For SiC (P6_3mc), the biaxial strain in the (0001) plane is varied until the mean nearest-neighbour distance is 1.894 Å within 0.001 Å. Each run is a PET-OMAD-S calculation in UPET. Runs are possible only at -1, 0, +1 and +2 %.

Starting at 0 %: 1.886 Å. Stretching a crystal usually moves its atoms apart. With the current value too low, that points to +1 %, which gives 1.892 Å. The last change moved toward the target without reaching it, so +2 % is next and gives 1.894 Å. Close enough to 1.894 Å, and the search stops here.